### The volume per atom of TaW5N6 (Pm) as a function of biaxial strain in the (001) plane

We look for the biaxial strain in the (001) plane at which the volume per atom of TaW5N6 (Pm) reaches 10.525 Å³, within 0.020 Å³, using PBE in VASP. Only the settings -0.8, 0, +0.8 and +1.6 % are available for runs.

We start at −0.8 % and obtain 10.381 Å³. The value so far is too low. Since stretching a crystal usually gives it more volume, the next run uses +0.8 %, which gives 10.562 Å³. The results at −0.8 % and +0.8 % enclose the target, so 0 % comes next and yields 10.469 Å³. Since 10.525 Å³ falls between the results for the neighbouring settings 0 % and +0.8 %, and neither is within the tolerance, the search stops here. The nearer result is that of +0.8 %, 10.562 Å³. A straight line between the two reaches the target at roughly +0.48 %.